Which of the crystals of space group Cmmm that contain oxygen has the wanted density?

This example searches among 13 crystals of space group Cmmm that contain oxygen. The goal is a density of 9.91 g/cm³, within 0.20 g/cm³. Each run calculates one candidate with LDA in GPAW.

Each candidate comes with a known mean atomic mass, shown in the table.

```
candidate   mean atomic mass (u)
CoPt3O6                    74.02
SiGeO4                     27.45
ZrSnO4                     45.66
TaNbW2O8                   64.13
TiSnO4                     38.43
GeSnO4                     42.56
VFeO4                      28.46
ZrTiO4                     33.85
GePbO4                     57.30
Sr2CaTi3O9                 33.53
Hf2TaWO8                   70.81
Bi4TeSeO4                 110.65
TiPbO4                     53.18
```

What do earlier results tell us? For crystals of space group Cmmm that contain oxygen, the density is mostly higher when the mean atomic mass is higher. We pick candidates with this in mind. First we calculate ZrSnO4. This gives 6.28 g/cm³. The value is below the target. The next candidate should have a higher mean atomic mass. We take CoPt3O6, whose mean atomic mass is 74.02 u. The result is 11.63 g/cm³. Fit a straight line to the last two results. The target then lies at a mean atomic mass of roughly 64.90 u. So we take TaNbW2O8, whose mean atomic mass is 64.13 u. It gives 9.66 g/cm³. By a linear estimate, the target needs a mean atomic mass of about 65.39 u. The nearest crystal left is Hf2TaWO8, with 70.81 u. Its value is 10.07 g/cm³. This is the crystal sought. We found it after four runs.